Goal: a density of 4.63 g/cm³ ± 0.01 g/cm³ for GaInSeS (P-3m1), by varying the biaxial strain in the (0001) plane. Calculations: PET-MAD-S 1.6+D3(BJ), UPET. The search is restricted to the settings 0, +1.2, +2.4 and +3.6 %.

At 0 %: 4.86 g/cm³.

Stretching a crystal usually lowers its density. With the value too high, the search moves to +2.4 %, which gives 4.71 g/cm³.

A straight line through the last two runs reaches the target near +3.7 %. The nearest available setting, +3.6 %, gives 4.63 g/cm³.

This lies within the tolerance. Done after three runs.

In order, the runs were as follows.

| strain (%) | density (g/cm³) |
|---|---|
| 0 | 4.86 |
| 2.4 | 4.71 |
| 3.6 | 4.63 |